**Selecting among crystals that contain tellurium by density**

Among 10 crystals that contain tellurium, one with a density of 13.8 g/cm³, to within 0.2 g/cm³, is sought. Each candidate is calculated in turn with PET-OMat-S in UPET.

Known values of the mean atomic mass for all candidates are given below.

| candidate | structure | mean atomic mass (u) |
|---|---|---|
| MnCuAgSiTe4 | I-4 | 95.6 |
| RbFeTe2 | C2/c | 99.1 |
| Ta3Te4 | C2/m | 150.5 |
| ZnGa2Te4 | Aem2 | 102.2 |
| Y2TeO2 | I4/mmm | 67.5 |
| ZnHgTeSe | Pmm2 | 118.1 |
| Cd4TeSeS2 | Cm | 90.0 |
| Au6TeC | P-6m2 | 165.2 |
| CdPbTe2 | R3m | 143.7 |
| NaBiTe2 | P4/mmm | 121.8 |

Earlier results for crystals that contain tellurium show that those with a higher mean atomic mass mostly have a higher density. This trend guided the choice of candidates.

Y2TeO2 comes first and gives a density of 5.8 g/cm³. Too low, so the search moves to a higher mean atomic mass. Ta3Te4, with 150.5 u, gives 10.4 g/cm³. The target lies above this value, so Au6TeC, at a higher mean atomic mass of 165.2 u, is calculated next: 13.8 g/cm³. This is the crystal sought. The search took three runs.